We have been working through 14 antimony-doped crystals that contain tellurium to find one with a substitution energy of 1.60 eV, within 0.07 eV, by calculating the substitution energy of each candidate in turn with MACE-MPA-0 in MACE.

As a starting point, the change in volume per atom of each candidate, obtained in earlier calculations, is given in the table below.

```json
[
  {"candidate": "BeTe", "crystal structure": "zinc blende", "defect": "Sb-doped, cell of 32 atoms", "change in volume (%)": 0.1},
  {"candidate": "Mg4TeSe3", "crystal structure": "P-43m", "defect": "Sb-doped, cell of 32 atoms", "change in volume (%)": 2.4},
  {"candidate": "Pb6Te2SeS3", "crystal structure": "P2/m", "defect": "Sb-doped, cell of 24 atoms", "change in volume (%)": 0.3},
  {"candidate": "Ag3BiTe4", "crystal structure": "C2/m", "defect": "Sb-doped, cell of 24 atoms", "change in volume (%)": -0.2},
  {"candidate": "In2CdTe4", "crystal structure": "I-4", "defect": "Sb-doped, cell of 35 atoms", "change in volume (%)": 0.9},
  {"candidate": "GeSn2Te4", "crystal structure": "P-1", "defect": "Sb-doped, cell of 35 atoms", "change in volume (%)": 0.4},
  {"candidate": "Cd5Hg2Te6Se", "crystal structure": "Imm2", "defect": "Sb-doped, cell of 28 atoms", "change in volume (%)": -0.2},
  {"candidate": "Bi2TeO2", "crystal structure": "I4/mmm", "defect": "Sb-doped, cell of 25 atoms", "change in volume (%)": -0.1},
  {"candidate": "MgZn6Te2Se5", "crystal structure": "R3m", "defect": "Sb-doped, cell of 42 atoms", "change in volume (%)": 0.4},
  {"candidate": "K2Te", "crystal structure": "antifluorite", "defect": "Sb-doped, cell of 24 atoms", "change in volume (%)": 1.1},
  {"candidate": "Ga2Ag2Te3S", "crystal structure": "C2", "defect": "Sb-doped, cell of 32 atoms", "change in volume (%)": -0.2},
  {"candidate": "Pb6Te2Se3S", "crystal structure": "P3m1", "defect": "Sb-doped, cell of 36 atoms", "change in volume (%)": -0.1},
  {"candidate": "MgHgTeSe", "crystal structure": "R3m", "defect": "Sb-doped, cell of 28 atoms", "change in volume (%)": 1.5},
  {"candidate": "MgZn3TeS3", "crystal structure": "P3m1", "defect": "Sb-doped, cell of 32 atoms", "change in volume (%)": -0.4}
]
```

Since earlier work on antimony-doped crystals that contain tellurium found that a larger change in volume per atom usually accompanies a higher substitution energy, the candidates were chosen with this in mind.

Our starting point was Sb-doped MgZn3TeS3, for which the calculation gave 1.25 eV.

That was lower than wanted, so the search continued with Sb-doped BeTe, which has a larger change in volume per atom at 0.1 %. Its result was 1.63 eV.

That matches the target of 1.60 eV, and the search was complete.